We sought the biaxial strain in the (010) plane at which the mean nearest-neighbour distance of Cd2Ag3BiO6 (C2/m) reaches 2.1148 Å, within 0.0020 Å, using HSE12 calculations in the unnamed plane-wave code. Runs can be carried out only at -3, -2, -1 and 0 %, with no intermediate settings.

The first run, at -1 %, gives 2.0980 Å.

It is known that stretching a crystal usually moves its atoms apart. As the value reached so far is too low, the search moves to the side this points to, where 0 % gives 2.1153 Å. With this result inside the tolerance, the search stops, having taken two runs in total.